This search aimed to find, among 10 crystals of space group P4/mmm, one whose minimum direct gap came within 0.1 eV of 2.5 eV. Each candidate was calculated in turn with HSE06@PBE using GPAW. Before these calculations, the structures had been relaxed using r2SCAN.

The following table lists the known mean atomic mass of each candidate.

<table>
<tr><th>candidate</th><th>mean atomic mass (u)</th></tr>
<tr><td>K2TaSbO6</td><td>47.69</td></tr>
<tr><td>CaHfAl2O6</td><td>36.85</td></tr>
<tr><td>BaHfAl2O6</td><td>46.58</td></tr>
<tr><td>CsN3</td><td>43.73</td></tr>
<tr><td>MgHfAl2O6</td><td>35.28</td></tr>
<tr><td>La2YAlO6</td><td>48.97</td></tr>
<tr><td>YInF6</td><td>39.71</td></tr>
<tr><td>SrHfAl2O6</td><td>41.61</td></tr>
<tr><td>ZrAl2PbO6</td><td>44.84</td></tr>
<tr><td>HfSnO4</td><td>60.20</td></tr>
</table>

Among crystals of space group P4/mmm, earlier results had shown that a higher mean atomic mass was mostly accompanied by a smaller minimum direct gap. I used this to choose the next candidate. Starting with ZrAl2PbO6, the minimum direct gap was found to be 4.1 eV. The result was too high. A candidate with a higher mean atomic mass was therefore chosen, La2YAlO6 at 48.97 u, and it gave 3.8 eV. The value exceeded the target, and HfSnO4, whose mean atomic mass of 60.20 u was higher, was calculated next. It gave 2.5 eV. With this result the crystal being looked for had been found, after three runs.